To find the biaxial strain in the (001) plane that brings the mean nearest-neighbour distance of Ga5In3N8 (Pm) to 1.9975 Å within 0.0006 Å, a series of MACE-MPA-0 calculations was run in MACE. Calculations are, however, available only at 0, +0.5, +1 and +1.5 %, so the answer must be drawn from these settings alone.

The calculation at +1.5 % returns 2.0103 Å. It is known that stretching a crystal usually moves its atoms apart. As the result obtained so far is too high, the search moves accordingly to +0.5 %, where the value is 2.0018 Å. Taking the last two results to lie on a straight line gives an estimate of about −0.01 %, and the run is made at the nearest available setting, 0 %. It gives 1.9976 Å. With the target met to within the tolerance, nothing further is required.